# A search through films with (11-20) faces for a given electron affinity

This search aims to find which of 11 films with (11-20) faces reaches an electron affinity of 2.74 eV, to within 0.06 eV. The calculations use AM05 in SIESTA, one crystal after another. What earlier calculations tell us about the band gap of the candidates is summarised in this table.

| candidate | crystal structure | film | band gap (eV) |
|---|---|---|---|
| HgCdTe2(11-20) | P3m1 | 4.6 Å | 2.3 |
| CdSiP2(11-20) | – | 8 Å, P at the surface | 0.5 |
| Hg2TeS(11-20) | R3m | 4.4 Å | 1.7 |
| ZnHgS2(11-20) | R3m | 5.9 Å | 1.9 |
| Cd2SeS(11-20) | P3m1 | 6.3 Å | 2.1 |
| RbLaO2(11-20) | R-3m | 5.6 Å | 2.0 |
| AlN(11-20) | wurtzite | 9.4 Å | 3.1 |
| ZnTe(11-20) | wurtzite | 12.8 Å | 2.0 |
| Zn3Cd2S5(11-20) | R3m | 7.8 Å | 2.4 |
| GaIn2Sb3(11-20) | P3m1 | 9.0 Å | 0.8 |
| SbAs(11-20) | R3m | 10.1 Å | 0.2 |

Among films with (11-20) faces, the band gap and the electron affinity tend to move in opposite directions in earlier results, so a larger band gap points to a smaller electron affinity. This helps decide where to look. To start with, HgCdTe2(11-20) is calculated and gives 3.05 eV. Being too high, the result points towards a larger band gap, so Zn3Cd2S5(11-20) is tried next. Its band gap is 2.4 eV, and it yields 3.75 eV. Zn3Cd2S5(11-20) breaks the rule of thumb by moving away from the target, so more than the band gap must be at work. The search continues nonetheless. Since the value is above the target, the search moves to a crystal with a larger band gap, namely AlN(11-20) (3.1 eV), which gives 2.75 eV. That is within the tolerance, so this crystal is the one the search was looking for, found after three runs.